### Screening of crystals of space group P4/mmm for a given elastic constant C44

The goal is a crystal with an elastic constant C44 of 95.4 GPa, within 3.0 GPa. The candidates are 9 crystals of space group P4/mmm. We compute them one after another with HSE06 in the unnamed plane-wave code. For each candidate, the volume per atom is known from previous calculations. These values are shown below.

```
candidate  volume per atom (Å³)
Ca6SiGeO2                  20.9
Sr6SiGeO2                  25.6
Y3Zn2Au                    23.1
Ba6SiGeO2                  30.9
In2Co                      19.0
TaMo7                      15.7
Y3Zn2Ag                    23.4
TiAlAg2                    16.8
Al4GaIr5                   13.4
```

In earlier results for crystals of space group P4/mmm, a larger volume per atom usually accompanies a lower elastic constant C44. Candidates are chosen with this in mind.

Our first candidate, In2Co, yields 32.9 GPa. The result undershoots. A smaller volume per atom should help, so we take Al4GaIr5 (13.4 Å³). It returns 132.1 GPa. We draw a straight line through the last two results. It places the target near a volume per atom of 15.5 Å³. The nearest remaining candidate, TaMo7 at 15.7 Å³, gives 113.0 GPa. A linear estimate from the last two results suggests a volume per atom near 17.8 Å³. The closest remaining candidate is TiAlAg2, with 16.8 Å³. Its result is 72.2 GPa. A total of four runs did not yield the wanted crystal. The search rule, together with these results, points to a volume per atom between 15.7 Å³ and 16.8 Å³. None of the untried candidates has a volume per atom within these bounds. The result closest to the target was that of TaMo7, at 113.0 GPa.